Calculations with PBE in VASP are used to find, among 9 crystals of two elements, a crystal with a density of 5.43 g/cm³, within 0.20 g/cm³. The candidates are treated one at a time. For all candidates, the mean atomic mass is known in advance and is given below.

```
candidate  structure  mean atomic mass (u)
NdHf       rock salt                161.37
Sn2F           Pn-3m                 85.47
Tm2I3          Pm-3m                143.71
PtGe           P2_13                133.86
Zr3W            Cmcm                114.38
PbS           P3_212                119.63
Na6Hf          Fm-3m                 45.20
Zn5O2           Immm                 51.27
Sc3Hf         I4/mmm                 78.34
```

As earlier results for crystals of two elements show, those with a higher mean atomic mass mostly have a higher density as well, and this relationship informs the order in which candidates are examined.

The calculation for NdHf, taken first, gives 8.82 g/cm³. This value is too high, so a crystal with a lower mean atomic mass is considered next: Zr3W, whose mean atomic mass is 114.38 u. It gives 9.12 g/cm³. The value obtained for Zr3W moved in the wrong direction, indicating that the mean atomic mass is not all that governs the result. To lower the result, a candidate with a lower mean atomic mass is selected, namely Sc3Hf (78.34 u). It yields 5.50 g/cm³. With this result, the crystal sought has been found, the target of 5.43 g/cm³ having been met after three runs.